Calculations with PET-OMat-S in UPET 0.3.1 are used, one candidate at a time, to find which of 8 crystals that contain indium has a mean nearest-neighbour distance of 2.1272 Å to within 0.0300 Å.

Already known for all candidates, the mean atomic mass is collected in the table below.

```
candidate   structure  mean atomic mass (u)
LiInAg2       Heusler                    84
InSb            I-4m2                   118
Ba2YInSe5      Cmc2_1                    97
Al2InSbAs2       Imm2                    73
GaInAs2        Pmn2_1                    84
Cs2InTlF6       Fm-3m                    70
ScAl4InN6          Cm                    29
AlInCoCu         P4mm                    66
```

As earlier results for crystals that contain indium show, those with a higher mean atomic mass tend to have a larger mean nearest-neighbour distance, which serves as a guide in choosing candidates.

First, LiInAg2 is calculated, giving a mean nearest-neighbour distance of 2.8803 Å. Next comes ScAl4InN6, chosen for its lower mean atomic mass of 29 u because the last result was too high, and it yields 1.9431 Å. To bring the value up, the next candidate is AlInCoCu, whose mean atomic mass is higher at 66 u. The result is 2.5623 Å. Taken together, the three runs narrow the expected mean atomic mass of the wanted crystal to the range between 29 u and 66 u, with 2.1272 Å as the aim. None of the candidates not yet tried lies in that range, so the search stops here. The closest value obtained was 1.9431 Å, for ScAl4InN6.